Determination of the pressure at which La2Ti3Ag2O10 (I4/mmm) attains a target change in volume per atom

The aim was to find the pressure for which the change in volume per atom of La2Ti3Ag2O10 (I4/mmm) equals −4.3 % to within 0.2 %. To this end, LDA calculations were run with CP2K. No runs can be carried out except at 2.5, 5, 7.5 and 10 GPa.

A first calculation was made at 10 GPa, yielding −5.5 %. A value below the target was obtained in the first run, which used a setting at one end of the range. The search is therefore continued on the one remaining side, with 7.5 GPa. The result is −4.4 %. The target of −4.3 % is thus met within the tolerance, and the search is ended after two runs.